Selection of a crystal by elastic constant C13 from crystals that contain aluminium

One candidate at a time, r2SCAN+rVV10 calculations in the unnamed plane-wave code give the elastic constant C13 of 12 crystals that contain aluminium, until one reaches 59.47 GPa within 4.00 GPa. Each candidate's formation energy, as obtained in earlier calculations, is given in the table.

```
candidate      structure  formation energy (eV/atom)
HfAl2PbO6         P4/mmm                      −2.805
AlGaSbAs             R3m                      −0.350
Al4TeSe2S           P3m1                      −0.741
ScAlCu2O4          P-3m1                      −2.403
Al2S3               R-3c                      −1.304
Al3NiPt             P3m1                      −0.830
Ba4TaNbAl2O12     I4/mmm                      −3.286
YScAl2O6              R3                      −3.514
YAlInN3             P3m1                      −0.997
Al4Se3S             P3m1                      −0.874
AlInCu2O4          P-3m1                      −1.735
AlGa2In2P5         I-4m2                      −0.467
```

For crystals that contain aluminium, earlier results show that a higher formation energy mostly goes with a lower elastic constant C13, and the choice of candidates follows this.

1. First, Al4TeSe2S is calculated: 9.41 GPa.
2. This is too low, so a crystal with a lower formation energy is next: AlInCu2O4, at −1.735 eV/atom. It gives 113.51 GPa.
3. By a straight line through the two latest results, the target lies near a formation energy of −1.219 eV/atom. Al2S3, at −1.304 eV/atom, is nearest and gives 58.77 GPa.

The result meets the target of 59.47 GPa within tolerance, and the search ends with this crystal after three runs.